We look for the pressure that brings the lattice parameter c of Y2GaAg (P4/mmm) to 7.22 Å, to within 0.01 Å, with PET-OMat-S calculations run in UPET 0.3.1. You can run the calculation at 0, 1.5, 3 and 6 GPa, but at no other setting.

The run at 0 GPa comes first and returns 7.38 Å. The current result is too high. Because pressure usually shortens the lattice parameters, the step goes to 3 GPa. It gives 7.30 Å. A straight line through the last two results points to roughly 6.0 GPa. We take 6 GPa, the nearest setting available, and get 7.23 Å. The result is close enough to 7.22 Å, and the search ends here.

All runs described above appear below in the order in which they were carried out.

```
pressure (GPa)  c (Å)
0                7.38
3                7.30
6                7.23
```